**Finding the share of S replaced by Se at which SiS2 (CdI2 type) has the desired lattice parameter c**

For SiS2 (CdI2 type), the share of S replaced by Se is sought at which the lattice parameter c equals 5.91 Å to within 0.02 Å. The calculations use r2SCAN+D3(BJ) in the unnamed code. The available settings are limited to 0, 25, 50, 87.5 and 100 %, and no runs can be made at other values.

The search begins at 25 %, with a result of 5.96 Å.

The value is too high, but a single run does not indicate the direction. A second run at 50 % gives 6.04 Å.

A linear estimate through the two latest runs gives about 9 %. The run at the nearest setting, 0 %, yields 5.85 Å.

The settings 0 % and 25 % are adjacent, and the target, 5.91 Å, falls between their results. Neither lies within the tolerance, so the search ends without a match. The nearest result is that of 25 %, 5.96 Å. Linear interpolation places the target at about 14 %.

For reference, the runs are collected in the following table in the order carried out.

```
share replaced (%)	c (Å)
25	5.96
50	6.04
0	5.85
```